Target: a density of 2.51 g/cm³ for SeC2S2N2 (Pnma), within 0.01 g/cm³. To get there, the pressure is changed and each run is calculated in VASP 6.6.1 with r2SCAN+D3(BJ). The available settings are 0, 0.5, 1 and 1.5 GPa, and no others can be run.

Run 1, at 0 GPa, yields 2.44 g/cm³. Pressure raises the density. With the value too low, that points to 0.5 GPa as the next setting. Result: 2.52 g/cm³. Target reached, and the search ends after two runs.